### Adjusting the biaxial strain in the (0001) plane to obtain a target density for SiO2 (P3_121)

To locate the biaxial strain in the (0001) plane giving a density of 2.589 g/cm³ (within 0.005 g/cm³) for SiO2 (P3_121), a series of rigid-ion Morse calculations was run in LAMMPS. The grid of settings comprised -0.75, 0, +0.75 and +1.5 % only.

The initial setting was −0.75 %, giving 2.659 g/cm³. The run so far had given a value that was too high. The next setting, +0.75 %, was taken on the side indicated because stretching a crystal usually lowers its density. It yielded 2.588 g/cm³.

With this result inside the tolerance, the search ended. An interpolation of the results indicated that exactly 2.589 g/cm³ would be obtained at roughly +0.729 %.